**Films with (010) faces that contain tin with a target electron affinity: a computational search**

Among 9 films with (010) faces that contain tin, we seek one with an electron affinity of 3.34 eV within 0.10 eV. The electron affinity is calculated for one candidate at a time with PBE in SIESTA 5.4.2. For each candidate, the band gap has been determined in earlier calculations. These values are collected below.

\begin{tabular}{lrrr}
\hline
candidate & crystal structure & film & band gap (eV) \\
\hline
Sn2Pb3S5(010) & C2/m & 4.2 Å & 1.61 \\
Si2Ge3Sn(010) & Imm2 & 18.4 Å, H-capped & 0.49 \\
BaSnO2(010) & P2\_1/c & 16.4 Å & 2.02 \\
Si2GeSnC2(010) & Cm & 3.4 Å & 1.27 \\
HfSn3O8(010) & Cmmm & 10.3 Å & 0.80 \\
SnO2(010) & – & 12 Å, O at the surface & 0.78 \\
SiGe3Sn2(010) & Cm & 6.4 Å, H-capped & 1.30 \\
Si3GeSn2(010) & Cm & 6.2 Å, H-capped & 1.28 \\
GeSnO4(010) & P2\_1/c & 5.0 Å & 1.22 \\
\hline
\end{tabular}

For films with (010) faces that contain tin, prior data suggest that the band gap and the electron affinity move in opposite directions: a larger band gap mostly coincides with a smaller electron affinity. This relation is used to guide the search.

We begin with Si2GeSnC2(010), for which the electron affinity comes out as 3.62 eV. The value lies above the target. The next candidate, Si3GeSn2(010), has a larger band gap of 1.28 eV and gives 3.39 eV. This identifies the crystal sought, and no further candidates need to be examined.